### Screening films with (110) faces by minimum direct gap

Which of 11 films with (110) faces has a minimum direct gap of 2.075 eV, within 0.200 eV? I calculated the minimum direct gap for one candidate at a time, using LDA in the unnamed code. Previous calculations provide the mean nearest-neighbour distance for all candidates, as follows:

| candidate | crystal structure | film | mean nearest-neighbour distance (Å) |
|---|---|---|---|
| SiO2(110) | rutile | 8.9 Å | 1.72 |
| CaF2(110) | fluorite | 20.7 Å | 2.28 |
| TiO2(110) | rutile | 12.9 Å | 1.85 |
| AlAgTe2(110) | I-42d | 11.0 Å | 2.60 |
| Li2SiO3(110) | Cmc2_1 | 4.6 Å | 1.66 |
| BN(110) | zinc blende | 3.8 Å | 1.47 |
| Ga2SbP(110) | – | 9 Å, P at the surface | 2.43 |
| In3Sb2As(110) | – | 14 Å, As at the surface | 2.71 |
| AlN(110) | zinc blende | 4.6 Å | 1.81 |
| PbTe(110) | rock salt | 13.5 Å | 3.04 |
| In4Se3(110) | Pnnm | 9.3 Å | 2.70 |

The choice of candidates rests on earlier results for films with (110) faces: those with a larger mean nearest-neighbour distance mostly have a smaller minimum direct gap.

First candidate: In3Sb2As(110), giving 0.385 eV.

Below the target. Ga2SbP(110) has a smaller mean nearest-neighbour distance, 2.43 Å, and gives 0.424 eV.

The result is below the target, so I took TiO2(110), with a smaller mean nearest-neighbour distance of 1.85 Å. It gives 2.081 eV.

That meets the target of 2.075 eV, and the search stops after three runs.